### Screening crystals that contain silicon by volume per atom

Among 10 crystals that contain silicon, which one reaches a volume per atom of 22.0 Å³, within 0.6 Å³? Calculations with PBE in the unnamed plane-wave code go through them one at a time. For every candidate, the mean atomic mass is known in advance, as the table shows.

```
candidate,structure,mean atomic mass (u)
Si3Ge2,P6/mmm,45.9
Ti5Si2S,I4/mcm,40.9
Si4Ge3,R3,47.2
Mo3Si,Cmmm,79.0
Si5Ge,P-62m,35.5
TaSi3,ReO3 type,66.3
Si3Bi2Te2,P-3m1,108.2
Zn2SiN3,P6/mmm,33.5
SiGe3,P-4m2,61.5
ZrSi3O8,P-42m,25.3
```

Among crystals that contain silicon, a higher mean atomic mass has mostly gone with a larger volume per atom in earlier results. That is used here to pick candidates.

The search opens with Zn2SiN3, and the result is 15.4 Å³.

Since the value falls short, we turn to SiGe3, with a higher mean atomic mass of 61.5 u. The result is 22.9 Å³.

Too high, so the next pick has a lower mean atomic mass. That is Si4Ge3, at 47.2 u, and it comes out at 21.7 Å³.

This crystal fits the target, and the search ends here.